### Adjusting thickness of a film with (11-20) faces to reach a set work function for TiMoN2 (P-6m2)

Runs with PBEsol in GPAW are used to locate the thickness of a film with (11-20) faces at which the work function of TiMoN2 (P-6m2) equals 4.041 eV, within 0.009 eV. Runs can be set up at 4.3, 5.7, 7.1 and 8.5 Å. Intermediate settings are not possible.

First run at 8.5 Å: 4.093 eV.

The starting setting was the end of the available range, and its value was too high. The search can move in one direction only. Next: 5.7 Å, giving 4.039 eV.

The target was 4.041 eV, and this result is within tolerance. Done.